# Search among crystals that contain tin for a wanted density

We searched 11 crystals that contain tin for one with a density of 15.14 g/cm³, within 0.10 g/cm³, calculating the density of each candidate in turn with PET-OMAD-S in UPET. The following table lists the mean atomic mass, already known for each candidate.

| candidate | mean atomic mass (u) |
|---|---|
| Cd4SnTe4Se (R3m) | 115.8 |
| MgAu2SnSe4 (C2/m) | 106.6 |
| ZnAl4SnO8 (C2/m) | 30.0 |
| Cu2ZnSnSe4 (I-42m) | 78.4 |
| Ge4Sn2Pb3C (Imm2) | 116.2 |
| ZnSnAsN (R3m) | 68.3 |
| GeSnPCl (R3m) | 64.4 |
| Cd3SnS4 (P4/mmm) | 73.0 |
| Ge4SnTe5 (Cm) | 104.7 |
| Ta3Sn (Pm-3n) | 165.4 |
| SrSnP (P4/nmm) | 79.1 |

For crystals that contain tin, earlier results had shown that the mean atomic mass and the density mostly rose together, with a higher mean atomic mass giving a higher density. We relied on this when choosing.

The calculation for the first candidate, SrSnP, gave 4.74 g/cm³. That was too low, so a crystal with a higher mean atomic mass came next: Ta3Sn, whose mean atomic mass was 165.4 u. It gave 15.16 g/cm³. With this result close enough to 15.14 g/cm³, the search among the crystals was complete.